This section searches for the strain along [111] under uniaxial stress that brings the transverse strain of Si3N4 (I-43d) to -0.166 %, within 0.040 %. All runs use PBEsol in the unnamed plane-wave code. Our runs are limited to the settings -2, -1, +1 and +2 %.

The search starts at -2 %, where the result is 0.369 %.

The current value is too high, and a crystal that is stretched in one direction usually shrinks across it. The next setting is therefore +1 %. It returns -0.182 %.

Since the value is within the tolerance, the search ends.